**Target density in crystals that contain scandium**

We search 11 crystals that contain scandium for a density of 4.2 g/cm³, within 0.1 g/cm³. One candidate is calculated at a time, with PET-OMat-S+D3(BJ) in UPET. For all candidates, the mean atomic mass is known in advance:

| candidate | mean atomic mass (u) |
|---|---|
| ScInN2 (C2) | 46.95 |
| YSc2Ga3N6 (Cm) | 39.34 |
| YSc2GaN4 (Cm) | 38.07 |
| ScInSiGeO7 (P1) | 33.86 |
| CuScO2 (P-6m2) | 35.12 |
| Sc2InN3 (C2/m) | 41.13 |
| Y2Sc3Al3N8 (Cm) | 31.61 |
| ScB7N8 (Cmm2) | 14.54 |
| MgScSe2I (P2/m) | 70.82 |
| LaScB2S6 (R-3) | 39.78 |
| ScAlIn2N4 (P2/m) | 44.70 |

For crystals that contain scandium, earlier results link the two properties. Those with a higher mean atomic mass mostly have a higher density. The next candidate is chosen on this basis.

The first candidate is ScInN2. Its density comes out as 6.5 g/cm³. Too high. We pick a candidate with a lower mean atomic mass, ScB7N8 (14.54 u). The result is 2.7 g/cm³. A linear estimate from the last two results gives a mean atomic mass of about 27.33 u. The closest remaining candidate is Y2Sc3Al3N8, at 31.61 u. The result is 4.7 g/cm³. After three runs, the search stopped without a hit. The expected range for the mean atomic mass is 14.54 u to 31.61 u. This follows from the results and the rule used to pick candidates. No untried candidate is inside this range. The best result was 4.7 g/cm³, for Y2Sc3Al3N8.